Searching among crystals that contain germanium for a prescribed band gap

Using LDA in VASP, we calculate the band gap of 11 crystals that contain germanium in sequence until one reaches 0.43 eV within 0.03 eV.

For each candidate, the mean nearest-neighbour distance is known from earlier calculations and is listed below.

| candidate | mean nearest-neighbour distance (Å) |
|---|---|
| ZrSi3Ge2C2 (P3m1) | 2.1275 |
| GePbO4 (Pmn2_1) | 1.9540 |
| Ge7Sn (P3m1) | 2.4682 |
| GeSn (Imm2) | 2.5968 |
| ZnCu2GeS4 (I-4) | 2.2467 |
| SiGe (zinc blende) | 2.3836 |
| SiGe3 (P-6m2) | 2.4010 |
| Si2Ge (P3m1) | 2.3585 |
| Pd2SiGe (P2_1) | 2.4640 |
| GeSe (R3m) | 2.6672 |
| Ge2SnO6 (C222) | 1.7466 |

For crystals that contain germanium, a smaller band gap has mostly been found together with a larger mean nearest-neighbour distance, and the selection relies on this.

1. We start with Ge2SnO6, which gives 2.62 eV.
2. The result exceeds the target. We turn to GeSn, whose mean nearest-neighbour distance is larger at 2.5968 Å, and obtain 0.00 eV.
3. A linear estimate from the last two results places the target near a mean nearest-neighbour distance of 2.4573 Å. The closest remaining candidate, Pd2SiGe at 2.4640 Å, yields 0.00 eV.
4. This is too low, so a crystal with a smaller mean nearest-neighbour distance follows: Si2Ge, with 2.3585 Å. It gives 0.42 eV.

This crystal meets the target of 0.43 eV within the tolerance, so the search stops here.